**Locating a target effective hole mass among crystals of space group P3m1**

Which of 14 crystals of space group P3m1 reaches an effective hole mass of 3.080 mₑ, within 0.080 mₑ? Each candidate is calculated in turn with PBE in VASP. Earlier calculations give the minimum direct gap of each candidate, as listed in the table below.

```
candidate   minimum direct gap (eV)
ZnCd3Te4                      0.584
Mg2Hg2SeS3                    0.527
Zn3GeO4                       0.973
Zn3CdTe4                      0.755
NaLiS2                        1.065
B2PN                          0.920
SrCeO3                        1.906
CdSiCS                        0.665
Zn3PbTe4                      1.128
Cd3HgS4                       0.524
Zn2Cd2SeS3                    1.084
NaAgBr2                       1.699
LuY2ScO6                      4.158
MgCdSe2                       1.295
```

Since earlier results for crystals of space group P3m1 mostly pair a larger minimum direct gap with a larger effective hole mass, the search is steered accordingly.

1. For Zn3GeO4, the first candidate, the effective hole mass comes out as 2.220 mₑ.
2. Since the result is too low, SrCeO3 is taken next, with its larger minimum direct gap of 1.906 eV. It gives 3.129 mₑ.

With this value inside the tolerance, the search is complete after two runs.